At which biaxial strain in the (001) plane does the density of states near the Fermi level of V3Co2RuSi3 (Imm2) reach 0.534 states/eV per atom, within 0.005 states/eV per atom? Calculations with PW91 in SIESTA are used to answer this. For the structures themselves, a prior relaxation with PBEsol was used. Calculations are available at -2.4, -1.2, 0, +1.2 and +2.4 % and at no other settings.

At 0 %, the starting point, the result is 0.513 states/eV per atom. This is too low. Since a single run does not show in which direction to move, a second run is made at -2.4 %. It gives 0.460 states/eV per atom.

A straight line through the last two runs reaches the target at about +1.0 %. The nearest available setting is +1.2 %, which gives 0.534 states/eV per atom. The target of 0.534 states/eV per atom is thereby met within the tolerance, after three runs in all.